Adjusting share of Sn replaced by W to set the mean nearest-neighbour distance of SnO2 (rutile)

Objective: find the share of Sn replaced by W at which the mean nearest-neighbour distance of SnO2 (rutile) reaches 1.990 Å within 0.005 Å. Each run is a PBEsol calculation in ABINIT 10.8.3. Runs are available only at the following settings: 0, 25, 75 and 100 %.

Starting at 0 %, the result is 2.070 Å. The initial run, at the outermost available setting, gave a value that is too high. One side of the range is left. 75 % is tried next and yields 1.993 Å. This is within the tolerance, and the search ends.